# A target band gap among crystals that contain oxygen

We searched 8 crystals that contain oxygen for one with a band gap of 5.13 eV, within 0.09 eV, computing the band gap of each candidate in turn with evGW0@r2SCAN in VASP 6.6.1. Before the calculations, the structures were relaxed with a different method, HSE06.

Below, each candidate is shown with its known mean atomic mass.

```
candidate          mean atomic mass (u)
SrCaTiPtO6 (I-4)                     47
BaSrSnO4 (Cmc2_1)                    58
TiO2 (P6_3/mmc)                      27
Y2Cu2SeSO2 (Imma)                    56
ZnGeO3 (R-3)                         37
NbInO4 (P2/c)                        45
Sr2TiPtO6 (I4/m)                     51
Zr3SnO8 (Immm)                       43
```

In earlier results for crystals that contain oxygen, the band gap was mostly smaller where the mean atomic mass was higher. The search uses this as a guide.

A first calculation for SrCaTiPtO6 yields a band gap of 3.00 eV. This is too low, so we turned to a crystal with a lower mean atomic mass: ZnGeO3, whose mean atomic mass is 37 u, gives 5.05 eV. This is within the tolerance, so the crystal sought has been found after two runs.